The question is which of 12 point defects in crystals that contain oxygen has a defect formation energy of 8.67 eV, within 0.20 eV. The defect formation energy is calculated with PBEsol in VASP, one candidate at a time.

The outward shift of the neighbours of each candidate is known from earlier calculations and is listed in the following table.

\begin{tabular}{lrrr}
\hline
candidate & crystal structure & defect & mean outward shift of neighbours (Å) \\
\hline
Sr2NiMoO6 & I4/m & Mo-on-Ni antisite, cell of 40 atoms & -0.04 \\
SrTiO3 & I4/mcm & O vacancy (4-fold site), cell of 39 atoms & 0.09 \\
Mg2ZnCdO4 & Pm & Mg vacancy (site 2 of 2), cell of 31 atoms & 0.19 \\
Cd2MoSiO7 & Cm & O vacancy (site 5 of 5), cell of 32 atoms & -0.06 \\
CaTi2PbO6 & P4mm & Pb-on-Ca antisite, cell of 40 atoms & 0.01 \\
V2NiTe2O10 & P-1 & O vacancy (next to 1 Ni and 2 Te), cell of 29 atoms & 0.01 \\
Al2SiO5 & P-1 & Al vacancy (site 4 of 4), cell of 31 atoms & 0.15 \\
Sr2HfSnO6 & I4/m & O vacancy (6-fold site), cell of 29 atoms & -0.10 \\
Sr2MnO4 & I4/mmm & O vacancy (next to 1 Mn), cell of 27 atoms & 0.11 \\
K2SnO3 & Pnma & Sn vacancy, cell of 23 atoms & 0.52 \\
Mg6ZnCdO8 & P2/m & Mg vacancy (site 4 of 4), cell of 31 atoms & 0.11 \\
MgIr2O4 & spinel & O vacancy, cell of 27 atoms & -0.16 \\
\hline
\end{tabular}

For point defects in crystals that contain oxygen, earlier calculations indicate that the defect formation energy is mostly higher where the outward shift of the neighbours is larger. The search made use of this. For the O vacancy in SrTiO3, the first crystal calculated, the defect formation energy is 5.35 eV. Too low a value calls for a larger outward shift of the neighbours, so the Mg vacancy in Mg2ZnCdO4, with 0.19 Å, follows and gives 8.61 eV. This crystal is therefore the one that was sought, and the search ended there.